Among 9 lead-doped crystals, we look for a substitution energy of 6.838 eV, within 0.300 eV, and run r2SCAN in the unnamed code on one candidate at a time.

The following table collects the change in volume per atom of the candidates, taken from earlier calculations.

```
candidate  crystal structure                      defect  change in volume (%)
Sn                   diamond  Pb-doped, cell of 32 atoms                 0.532
WSi2                  I4/mmm  Pb-doped, cell of 48 atoms                 2.882
FeCo               CsCl type  Pb-doped, cell of 32 atoms                 3.075
Al                    I4/mmm  Pb-doped, cell of 36 atoms                 2.969
Au5Sn                    R32  Pb-doped, cell of 24 atoms                 1.320
NiSi2               fluorite  Pb-doped, cell of 48 atoms                 5.402
NbN                NiAs type  Pb-doped, cell of 36 atoms                 2.539
AlCuS2                 I-42d  Pb-doped, cell of 32 atoms                 3.522
GaInSb2                  R3m  Pb-doped, cell of 32 atoms                 1.323
```

The choice follows a trend in earlier results for lead-doped crystals: a larger change in volume per atom usually comes with a higher substitution energy.

The search starts with Pb-doped WSi2 and yields 8.496 eV. The result exceeds the target. We therefore pick Pb-doped NbN, whose change in volume per atom is smaller at 2.539 %, and obtain 6.561 eV. That matches the target of 6.838 eV, and the search stops after two runs.